**Finding a target minimum direct gap among crystals that contain silicon**

The task is to find, among 11 crystals that contain silicon, a crystal with a minimum direct gap of 5.95 eV, within 0.20 eV. Candidates are calculated one after another with LDA in GPAW 26.7.0. The geometries entering these calculations come from an earlier relaxation with r2SCAN. The mean atomic mass is already known for each candidate and is listed below.

| candidate | structure | mean atomic mass (u) |
|---|---|---|
| Hf2SiGeO8 | I-4 | 48.8 |
| Al2SiO5 | C2/c | 20.3 |
| Si5Ge3 | Cmm2 | 44.8 |
| Si4GeSn | Imm2 | 50.6 |
| SiGeO4 | P312 | 27.5 |
| Si2Ge3SnN8 | Pm | 36.1 |
| SiGe5 | Imm2 | 65.2 |
| ZrSi2O6 | Immm | 27.0 |
| Si2CO6 | C222 | 18.2 |
| SiO2 | P6_3/mmc | 20.0 |
| Si3Sn2 | C2/m | 64.3 |

For crystals that contain silicon, earlier results indicate that a higher mean atomic mass mostly goes with a smaller minimum direct gap, and the choice of candidates is guided by this. We begin with SiGeO4, which gives 4.30 eV. Too low. We move to a lower mean atomic mass and take Si2CO6, whose mean atomic mass is 18.2 u. The result is 6.00 eV. This crystal is therefore the one that was sought, and the search ends here.